**Which of the films that contain indium has the ionisation energy we are after?**

The task is to find which of 10 films that contain indium has an ionisation energy of 4.48 eV, within 0.02 eV. We shall calculate the ionisation energy with PBE in GPAW, taking one candidate after another. The crystal structures used here had already been relaxed with LDA, which is a different method.

Earlier calculations give the band gap for every candidate, as shown here.

| candidate | crystal structure | film | band gap (eV) |
|---|---|---|---|
| InCuO2(11-20) | P6_3/mmc | 6.6 Å | 0.35 |
| InCuPI(11-20) | R3m | 18.6 Å | 0.89 |
| ScIn3Te4(100) | – | 8 Å, Te at the surface | 0.64 |
| Al2Ga2In2As5N(11-20) | – | 8 Å, N at the surface | 1.02 |
| GaIn2AsP2(010) | Imm2 | 6.1 Å | 0.40 |
| Al2Ga2In2SbAs5(11-20) | – | 8 Å, Sb at the surface | 1.02 |
| GaIn3Te4(100) | I-42m | 4.1 Å | 0.39 |
| AlGaInAs3(11-20) | – | 8 Å, As at the surface | 1.11 |
| GaInO3(10-10) | P6_3/mmc | 11.4 Å | 1.24 |
| In3SbP2(110) | – | 12 Å, Sb at the surface | 0.42 |

A helpful pattern from earlier results on films that contain indium is that a larger band gap usually comes with a higher ionisation energy. We follow it when choosing. Our first calculation is for Al2Ga2In2SbAs5(11-20), and it gives 4.81 eV. Too high. Following the rule of thumb, we move to a smaller band gap and try ScIn3Te4(100) (0.64 eV), which gives 4.91 eV. With ScIn3Te4(100), we have moved away from the target despite the rule of thumb. The band gap alone does not decide the result, and we carry on searching. We are above the target, so we go to InCuO2(11-20), whose band gap is smaller at 0.35 eV. This gives 4.48 eV. This lies within the tolerance, so we have found our crystal after three runs.